Screening films that contain cadmium for a chosen value of the electron affinity

The task is to find, among 11 films that contain cadmium, a crystal whose electron affinity is 3.097 eV to within 0.070 eV. Candidates are computed one by one with PBEsol in GPAW. From earlier calculations, the candidates have these values of mean nearest-neighbour distance:

| candidate | crystal structure | film | mean nearest-neighbour distance (Å) |
|---|---|---|---|
| Cd2TeS(11-20) | P3m1 | 4.3 Å | 2.5182 |
| MgCdSeS(11-20) | P3m1 | 4.2 Å | 2.4302 |
| ZnCd4Se3S2(100) | Imm2 | 8.3 Å | 2.4423 |
| CdO(110) | zinc blende | 9.0 Å | 2.1322 |
| ZnCdHgTe3(010) | Imm2 | 9.0 Å | 2.6829 |
| Cd2SnO4(010) | Pbam | 5.0 Å | 2.0841 |
| Rb2CdCl4(100) | I4/mmm | 13.0 Å | 2.7530 |
| HgCdTe2(11-20) | P3m1 | 11.5 Å | 2.7695 |
| RbYCdAs2(010) | Cmc2_1 | 15.0 Å | 2.8158 |
| Cd2AsBr(11-20) | P3m1 | 6.7 Å | 2.5790 |
| MgCdS2(001) | – | 10 Å, Cd at the surface | 2.6159 |

Earlier results for films that contain cadmium show that those with a larger mean nearest-neighbour distance mostly have a smaller electron affinity. This guides the choice of the next candidate. Our first choice is ZnCdHgTe3(010). Its electron affinity is 3.934 eV. The value exceeds the target, so we turn to a crystal with a larger mean nearest-neighbour distance. For HgCdTe2(11-20), at 2.7695 Å, the result is 4.163 eV. The result for HgCdTe2(11-20) runs against the guide and away from the target, which shows that the mean nearest-neighbour distance alone does not settle the matter. The search continues. To bring the value down, we pick RbYCdAs2(010), whose mean nearest-neighbour distance of 2.8158 Å is larger. This yields 3.110 eV. That matches 3.097 eV within the tolerance, so this crystal is the one sought, found after three runs.